Task: find the biaxial strain in the (100) plane at which Sr2RuSnO6 (C2/m) has a mean nearest-neighbour distance of 2.1389 Å (tolerance 0.0010 Å). Calculations are run with MACE-MPA-0 in MACE. Calculations can be carried out at -1, 0, +1 and +2 % and at no other settings.

At 0 %, 2.1308 Å is obtained. The value so far is too low. Since stretching a crystal usually moves its atoms apart, the next setting was taken on the side this indicates: +2 %, which gave 2.1428 Å. A straight line through the last two runs reaches the target at about +1.4 %. The nearest available setting, +1 %, gives 2.1364 Å. The search ends without a match. +1 % and +2 % are adjacent settings whose results bracket the target of 2.1389 Å, yet both fall outside the tolerance. +1 % comes closest, at 2.1364 Å. Linear interpolation between them gives about +1.4 % for the target.